## Which pressure brings the maximum atomic spin moment of Cr5Te8 (P-3m1) to a set value

At which pressure does Cr5Te8 (P-3m1) have a maximum atomic spin moment of 3.06 μB, within 0.01 μB? To find out, we run PBE calculations in VASP 6.6.1 at several settings. Here the available settings are 0, 0.5, 1 and 2 GPa, and results exist for no others.

Starting at 0 GPa, the result is 3.10 μB. We started at one end of the available settings, and the value there is too high. Only the settings on the opposite side can help, so the next run uses 1 GPa and yields 2.98 μB. Drawing a straight line through the last two results, we expect the target near 0.33 GPa. We therefore run at 0.5 GPa, the closest available setting, and obtain 3.05 μB. Since this lies within the tolerance of the target value, we stop here, having made three runs in total.